This entry searches 12 crystals of four elements for one with a minimum direct gap of 0.93 eV, allowing 0.10 eV. I calculate candidates in turn with PBEsol+D3(BJ), using VASP 6.6.1. The crystal structures had been relaxed with PBEsol before these calculations. For all candidates the mean atomic mass is known in advance:

| candidate | structure | mean atomic mass (u) |
|---|---|---|
| Al3InSb3As | R3m | 79 |
| AlGaInP3 | P3m1 | 51 |
| Ca3AsPO8 | R3m | 27 |
| Na2Li2TeSe | R3m | 44 |
| CsHSO4 | P2_1/c | 33 |
| Na2In2GeS6 | Cc | 49 |
| Cs2SnPbI6 | P4/m | 135 |
| Ca3SbPO8 | R3m | 31 |
| AgBi2S3Cl | P2_1/m | 94 |
| Cs2SnPbBr6 | P4/m | 107 |
| NaLiCu2Se2 | Immm | 52 |
| MgGa2GeN4 | I-4 | 37 |

Earlier results for crystals of four elements show that those with a higher mean atomic mass mostly have a smaller minimum direct gap. This guides the choice of the next candidate.

1. I start with Cs2SnPbI6, which gives 0.74 eV.
2. Too low, so I pick Cs2SnPbBr6, whose mean atomic mass is lower at 107 u. Its result is 0.96 eV.

The search is complete after two runs, since this crystal is the one that was looked for.